The aim is to find the biaxial strain in the (111) plane at which the volume per atom of AlNi (CsCl type) reaches 11.54 Å³, to within 0.03 Å³. The volume per atom is calculated with rSCAN in VASP. Calculations are available only at the following settings: -1.5, -0.75, 0, +0.75 and +1.5 %.

The first setting tried is 0 %, and the value there is 11.67 Å³. It is known that stretching a crystal usually gives it more volume. With the current value too high, the next run therefore uses −1.5 % and returns 11.41 Å³. A straight line through the last two runs reaches the target at about −0.75 %. The nearest available setting is −0.75 %, which gives 11.54 Å³. That is close enough to 11.54 Å³, and no further runs are made. In total three runs were needed.